### The density of LuVO4 (I4_1/amd) as a function of the biaxial strain in the (001) plane

The question here is which biaxial strain in the (001) plane brings the density of LuVO4 (I4_1/amd) to 6.189 g/cm³ within 0.010 g/cm³, and we address it with HSE06 in the unnamed plane-wave code. Runs were possible at 0, +0.8, +1.6 and +2.4 % and at no other settings, which limits the question to these points.

The search opens with a run at 0 %, which gives 6.264 g/cm³. The value so far was too high. Because stretching a crystal usually lowers its density, the next run used +1.6 %, which gave 6.120 g/cm³. A linear estimate from the last two runs points to about +0.83 %, so we run at +0.8 %, the closest available setting, and obtain 6.192 g/cm³. The value is therefore acceptable, and the search concludes after three runs in total.